Calculations with LDA in VASP were performed for one candidate at a time, in order to identify among 12 crystals of two elements one whose Young's modulus is 275.9 GPa, within 20.0 GPa. The volume per atom of each candidate, as known from earlier calculations, is listed in the following table.

```
candidate	structure	volume per atom (Å³)
BiSb	R3m	31.6
IrRu	P4/mmm	13.5
CdAg	CsCl type	17.5
Be2C	antifluorite	6.5
Mg2Si	antifluorite	20.5
TiRu	CsCl type	13.8
Mg2Ni	I4/mcm	16.1
Na2Se	antifluorite	24.4
Li2O	antifluorite	7.6
NbMo2	I4/mmm	15.8
TaN	P-62m	11.1
GaN	zinc blende	11.1
```

For crystals of two elements, earlier results indicate that the Young's modulus is mostly lower where the volume per atom is larger. This was taken into account when the candidates were chosen.

The search was begun with Mg2Ni, for which 88.4 GPa was obtained. As the value fell short of the target, TaN, whose volume per atom is smaller at 11.1 Å³, was calculated next and gave 506.0 GPa. By a linear estimate from the two latest results, the target corresponds to a volume per atom of about 13.9 Å³. The closest remaining candidate, TiRu at 13.8 Å³, yielded 305.8 GPa. A crystal with a larger volume per atom was needed after this high value, and NbMo2, at 15.8 Å³, was calculated, giving 280.9 GPa. This crystal is thus the one that was looked for, and no further candidates were calculated.